### Adjustment of the volume per atom of P (R-3m) by variation of biaxial strain in the (0001) plane

The aim is to find the biaxial strain in the (0001) plane at which the volume per atom of P (R-3m) reaches 15.64 Å³, within 0.02 Å³. This is determined by calculations with r2SCAN+rVV10 in VASP 6.6.1. Only the settings -3, -2, -1 and 0 % can be used for the runs.

The first run, at 0 %, gave 15.83 Å³. It is known that stretching a crystal usually gives it more volume. Because the current value is too high, -2 % was chosen next, and it yielded 15.52 Å³. A linear estimate from the last two results places the target near -1.2 %. The closest available setting is -1 %, which gave 15.65 Å³. This is within the tolerance of the target, and the search was ended after three runs.

The runs are summarised below in chronological order.

| strain (%) | volume per atom (Å³) |
|---|---|
| 0 | 15.83 |
| -2 | 15.52 |
| -1 | 15.65 |